# Finding the right share of Zn replaced by Cd for a chosen lattice parameter b in MgZnSeS (R3m)

For MgZnSeS (R3m), the aim is a lattice parameter b of 3.988 Å, within 0.009 Å. The question is what share of Zn replaced by Cd gets there, and PET-MAD-S 1.6 calculations in UPET 0.3.1 answer it. Runs are possible at 0, 33.3, 66.7 and 100 %, and at no other settings.

The first run, at 66.7 %, gives 4.121 Å. With the value too high and no direction yet known, the next calculation goes to 100 %. It returns 4.181 Å. Wrong direction, then. Trying 33.3 %, on the other side, gives 4.058 Å. Closer, but not close enough. Pushing on to 0 % gives 3.994 Å. Close enough: the search is complete.